At which pressure does MnFeNiPt (Cmmm) have a lattice parameter b of 10.3548 Å, within 0.0040 Å? To be answered by PET-OMat-S calculations in UPET 0.3.1. Runs are available only at 0, 1.5, 3 and 4.5 GPa.

Run 1, at 1.5 GPa: 10.3305 Å.

Value so far is too low. Since pressure usually shortens the lattice parameters, the next setting is 0 GPa, which gives 10.3551 Å.

That meets the tolerance. No further runs needed.

Interpolated setting for exactly 10.3548 Å: about 0.02 GPa.